**The density of Sc2GeTe2Se2 (I-4m2) as we varied the strain along [100] under uniaxial stress**

What we set out to find was the strain along [100] under uniaxial stress that brought the density of Sc2GeTe2Se2 (I-4m2) to 5.30 g/cm³ within 0.01 g/cm³, using PET-OMAD-S calculations in UPET. Only the settings 0, +1, +2 and +3 % are admissible for the calculations.

We started at 0 % and got 5.34 g/cm³. At this point the value was too high. We knew that stretching a crystal usually lowers its density, so we moved to +1 %, which gave 5.30 g/cm³. That was within the tolerance, so we stopped there.